**CsF (rock salt): finding the biaxial strain in the (001) plane that gives a chosen density**

Which biaxial strain in the (001) plane brings the density of CsF (rock salt) to 4.65 g/cm³, within 0.01 g/cm³? Calculations with PBEsol, carried out in Quantum ESPRESSO, settle this. The settings open to calculation are 0, +0.75, +1.5 and +2.25 %.

The first run, at 0 %, gives 4.80 g/cm³. The current value is too high. Since stretching a crystal usually lowers its density, the setting should move accordingly. The next run uses +0.75 %. Its value is 4.75 g/cm³. The last two runs define a straight line. It meets the target at roughly +2.25 %, so the next run is at +2.25 %. The value is 4.65 g/cm³. This value is close enough to the target of 4.65 g/cm³. No further run is needed.